The task is to find, among 14 crystals that contain germanium, a crystal whose effective electron mass is 1.095 mₑ within 0.030 mₑ. I run PBE in FLEUR MaX-R8.1 for one candidate after another. Before these calculations, I relaxed the crystal structures with a different method, rev-vdW-DF2.

Before starting, I list the band gap of the candidates, which earlier calculations have already provided.

```
candidate   structure  band gap (eV)
Y2Ge2Te5        P-3m1            0.9
GeBi3SbTe7       P3m1            0.3
Ge3SnI8         P-6m2            1.2
GePbO2           P4mm            1.0
GeSnO2           P4mm            0.7
Sc2Ge2Se5       P-3m1            0.8
Ge3SnBr8        P-6m2            1.7
MgGeO2         P4/nmm            1.0
Sc4GeTe7        P-3m1            0.4
GeC          P6_3/mmc            0.5
Ge2As2Te5       P-3m1            0.3
GeBi3SbS7        P3m1            0.6
GePbO2         P4/nmm            1.4
Sc2Ge2S5        P-3m1            0.9
```

Earlier results for crystals that contain germanium show that those with a larger band gap mostly have a larger effective electron mass. I use this to choose the next candidate.

The first candidate is GeBi3SbS7, and its effective electron mass comes out as 0.234 mₑ. This is too low, so I take a crystal with a larger band gap next: Ge3SnBr8, whose band gap is 1.7 eV. It gives 1.110 mₑ. That fits 1.095 mₑ within the tolerance, and the search ends after two runs.